Looking among crystals that contain chromium for a given volume per atom

The target is a volume per atom of 11.464 Å³, within 0.200 Å³, and the candidates are 10 crystals that contain chromium. Calculations with MACE-MPA-0 in MACE are run for one of them at a time. For every candidate we already have the mean atomic mass, and the table gives it.

```
candidate  structure  mean atomic mass (u)
TiCrSi2         Imm2                  39.0
YCrO3           R-3c                  37.8
ScCrMo2         P2/m                  72.2
TiCrN2          R-3m                  32.0
Nb3Cr2N5        C2/m                  45.3
CrCuS2          R-3m                  44.9
NbCrN2        P4/mmm                  43.2
Ta3Cr5        P4/mmm                 100.4
CrIr          P4/mmm                 122.1
Hf2TiCrN4       P2/m                  64.1
```

For crystals that contain chromium, earlier results suggest that where the mean atomic mass is higher, the volume per atom is mostly larger as well. That points us toward the next candidate. Our first choice is CrCuS2. The result is 18.644 Å³. We are above the target, so we move to a lower mean atomic mass and take TiCrN2 (32.0 u). The result is 8.902 Å³. The straight line through the two most recent results meets the target at a mean atomic mass near 35.4 u. So YCrO3 is next, at 37.8 u, and it gives 11.496 Å³. The search is complete after three runs, since this crystal meets the requirement.